Among 8 crystals of space group Cmce, we seek one with a density of 19.05 g/cm³ to within 0.60 g/cm³, calculating the density with PBEsol in the unnamed plane-wave code for one candidate at a time. The table below lists the previously known mean atomic mass of each candidate.

```
candidate  mean atomic mass (u)
Ca2RuO4                    35.0
Cu                         63.5
In                        114.8
Sn                        118.7
La2CuO4                    57.9
CoGe2                      68.1
Os                        190.2
Al                         27.0
```

Previous results for crystals of space group Cmce reveal a positive correlation: those with a higher mean atomic mass mostly exhibit a higher density. This informs the order of evaluation.

The first candidate, Ca2RuO4, gives a density of 4.79 g/cm³. The result is below the target, so Os, with a higher mean atomic mass of 190.2 u, is calculated next and gives 21.14 g/cm³. Since the result lies above the target, the next candidate should have a lower mean atomic mass. The choice is Sn (118.7 u), giving 6.32 g/cm³. On the basis of the results obtained and the rule guiding the search, the sought crystal is expected to have a mean atomic mass between 118.7 u and 190.2 u. None of the remaining untested candidates falls within this interval, and the search therefore ends without a match after three runs. The closest result was obtained for Os, at 21.14 g/cm³.